The target is a minimum direct gap of 1.9 eV, within 0.1 eV, among 17 crystals of space group Pmm2. Calculations with PBE in the unnamed plane-wave code were done for one candidate at a time.

The mean nearest-neighbour distance of each candidate is already known from earlier calculations and is listed in the table below.

| candidate | mean nearest-neighbour distance (Å) |
|---|---|
| Zn2Cd2TeSe3 | 2.5687 |
| Pb4Te2SeS | 3.0863 |
| Zr2HfGeS8 | 2.4577 |
| BaSrHfPbO6 | 2.2352 |
| HfSnPb2O6 | 2.1498 |
| SrCaTi2O6 | 2.0125 |
| SrTi2PbO6 | 1.9922 |
| HfWO5 | 1.8901 |
| SrCaZr2O6 | 2.1355 |
| ZrWO5 | 1.8881 |
| SrHgPI | 2.8557 |
| Zr3TiO8 | 1.9996 |
| Si3SnO8 | 1.8113 |
| ZrSnPb2O6 | 2.1454 |
| BaSrZrPbO6 | 2.2343 |
| TiSnPb2O6 | 2.0608 |
| BaSrTiPbO6 | 2.1155 |

The choice of candidates was guided by earlier results for crystals of space group Pmm2, in which a larger mean nearest-neighbour distance is mostly accompanied by a smaller minimum direct gap. The first candidate is HfWO5, and its minimum direct gap comes out as 1.5 eV. The value is below the target, so the next candidate has a smaller mean nearest-neighbour distance. This is Si3SnO8 (1.8113 Å), which gives 3.1 eV. Based on a straight line through the last two results, the mean nearest-neighbour distance needed is about 1.8704 Å. The closest remaining candidate is ZrWO5 (1.8881 Å), giving 1.9 eV. Since this is within the tolerance, the search ended here with the crystal that was being looked for, having needed three runs.